Tuning the volume per atom of AlNiCu (Imma) by pressure

The volume per atom of AlNiCu (Imma) is to reach 12.34 Å³, within 0.02 Å³, by choice of the pressure. Runs use MACE-MPA-0 in MACE. No settings other than 0, 1.5, 3, 4.5 and 6 GPa are available for runs.

The search starts at 0 GPa, with a result of 12.72 Å³. So far the result is too high, and because pressure lowers the volume per atom, the search moves to 1.5 GPa: 12.59 Å³.

The last two runs, joined by a straight line, put the target at about 4.4 GPa. The run at 4.5 GPa, nearest available, gives 12.34 Å³. This is within the tolerance. The search is complete after three runs.